## How biaxial strain in the (010) plane controls the strain normal to the plane of V2ZnO6 (C2)

The task: find the biaxial strain in the (010) plane at which the strain normal to the plane of V2ZnO6 (C2) comes to 0.22 %, within 0.06 %. The runs use PBE in VASP. Each run must use one of the listed settings. These are -1.5, -0.75, +0.75 and +1.5 %.

The first run, at −1.5 %, gives 0.51 %. Here the result is too high. It is known that a crystal that is stretched in a plane usually gets thinner across it. Following this, we try −0.75 %. It yields 0.25 %. Target reached: −0.75 % gives 0.25 %. The search needed two runs.